The density should be 5.1 g/cm³, within 0.1 g/cm³. Candidates: 10 crystals that contain scandium, calculated in turn with LDA in CP2K.

Known mean atomic mass of each candidate:

\begin{tabular}{lrr}
\hline
candidate & structure & mean atomic mass (u) \\
\hline
Sc2GaInN4 & Pmmm & 41 \\
Y2Sc3AlN6 & C2/m & 35 \\
ScAl2 & cubic Laves & 33 \\
KScTi2O6 & Amm2 & 28 \\
ScAl2In2N5 & R3m & 40 \\
ScSbTe3 & R3m & 110 \\
MgScGaO4 & Imma & 29 \\
ScAl2InN4 & Pm & 34 \\
YSc2InN4 & R-3m & 44 \\
Sc3Ti2N3O4 & I-4m2 & 28 \\
\hline
\end{tabular}

Earlier results for crystals that contain scandium show that those with a higher mean atomic mass mostly have a higher density. This guides the choice of the next candidate.

ScAl2InN4 is calculated first and gives 4.6 g/cm³.

Too low, so a crystal with a higher mean atomic mass is next: Sc2GaInN4 (mean atomic mass 41 u). It gives 6.3 g/cm³.

Drawing a straight line through the last two results gives about 36 u for the mean atomic mass. Of those left, Y2Sc3AlN6 (35 u) is nearest: 5.1 g/cm³.

This crystal is the one that was looked for, and the search ends.